The aim is to find the biaxial strain in the (0001) plane that gives AlAg (WC type) a mean nearest-neighbour distance of 2.7425 Å, to within 0.0003 Å. Runs with SCAN in VASP 6.6.1 settle the question. Runs are available only at the following settings: -1.6, -0.8, 0, +0.8 and +1.6 %.

Starting at −0.8 %, the calculation gives 2.7480 Å. The value is above the target, and a single run cannot tell the direction. A second run at −1.6 % gives 2.7518 Å. The last two runs, joined by a straight line, give an estimate of about +0.36 %. The next run therefore goes to 0 %, the nearest available setting, giving 2.7454 Å. A straight line through the last two runs reaches the target at about +0.73 %. The nearest available setting is +0.8 %, which gives 2.7432 Å. The direction was right, but the step was too small. At +1.6 %, further along, the result is 2.7424 Å. The result lies within the tolerance, and the search is finished. By interpolation between the runs, 2.7425 Å exactly corresponds to about +1.500 %.